**A search among crystals of space group R3 for a prescribed minimum direct gap**

We search 8 crystals of space group R3 for one with a minimum direct gap of 4.93 eV within 0.03 eV, calculating minimum direct gap with LAK in VASP for one candidate at a time. The calculations used structures relaxed at the r2SCAN level.

Prior values of mean atomic mass for every candidate are given in the table below.

```
candidate   mean atomic mass (u)
SnBiPS6                    61.22
Ga3PN2                     44.69
SnSbPS6                    51.53
LaYAl2O6                   37.78
Mg2SiGeSe6                 62.32
Mg2HfGeSe6                 77.36
SnAsPS6                    46.33
Mg2TiGeSe6                 64.29
```

For crystals of space group R3, a smaller minimum direct gap is mostly found together with a higher mean atomic mass, according to earlier results. Candidates are chosen accordingly. The search starts with Mg2HfGeSe6: 0.61 eV. The result is too low. Next is a crystal with a lower mean atomic mass: LaYAl2O6, with 37.78 u. It gives 4.91 eV. This crystal is therefore identified as the one sought, and no further candidates are examined.